Which of 11 crystals of two elements has a density of states near the Fermi level of 0.7 states/eV per atom, within 0.1 states/eV per atom? Density of states near the Fermi level is calculated one candidate at a time with PBE in PySCF. All structures had been relaxed with LDA before these calculations.

Mean atomic mass is known for all candidates and listed here:

\begin{tabular}{lr}
\hline
candidate & mean atomic mass (u) \\
\hline
MnIr (P4/mmm) & 123.58 \\
DyAs (rock salt) & 118.71 \\
ZrN (NiAs type) & 52.62 \\
LaSe (rock salt) & 108.94 \\
AgMo3 (P2/m) & 98.93 \\
ErAs (rock salt) & 121.09 \\
Al2Ru (antifluorite) & 51.68 \\
HfC (rock salt) & 95.25 \\
TbAs (rock salt) & 116.93 \\
GdN (rock salt) & 85.63 \\
W3Mo (Cmmm) & 161.87 \\
\hline
\end{tabular}

Earlier results for crystals of two elements show that those with a higher mean atomic mass mostly have a higher density of states near the Fermi level. This guides the choice.

First candidate: DyAs, density of states near the Fermi level 3.2 states/eV per atom.

To bring the result down, GdN was tried, having a lower mean atomic mass of 85.63 u. It gives 0.1 states/eV per atom.

Linear estimate from the last two results: mean atomic mass about 92.03 u. Closest remaining is HfC, at 95.25 u, giving 0.1 states/eV per atom.

That is too low, so the next candidate has a higher mean atomic mass: AgMo3, with 98.93 u. It gives 0.7 states/eV per atom.

This crystal meets the target of 0.7 states/eV per atom within tolerance. Search ends.